Which share of S replaced by Te gives Sn2SeS3 (single layer) a lattice parameter b of 13.74 Å, within 0.06 Å? To find out, we calculate the lattice parameter b with PBEsol in GPAW at several settings. We can carry out runs at 0, 16.7, 50, 83.3 and 100 % and at no other settings.

We begin at 0 % and obtain 12.74 Å.

Starting at an end of the range gave a value that was too low. That leaves a single direction to search in, and the next choice is 16.7 %. It yields 12.95 Å.

A linear estimate from the last two runs puts the target near 80 %. The nearest setting we can use is 83.3 %, and it gives 13.78 Å.

This result lies within the tolerance, which completes the search.